To pin down the biaxial strain in the (100) plane at which Zr2Sn3Se10 (C2/m) had a mean nearest-neighbour distance of 2.719 Å, within 0.001 Å, a series of PBE+D3(BJ) runs was made in VASP. Only a fixed set of settings was available for the simulations: 0, +1, +2 and +3 %.

The initial run was made at +1 % and gave 2.712 Å. The value so far was too low. Since stretching a crystal usually moves its atoms apart, the next run used +2 %, which gave 2.720 Å. The value was within the tolerance of the target, which ended the search after two runs. An interpolation between the runs put the exact value of 2.719 Å at about +1.87 %.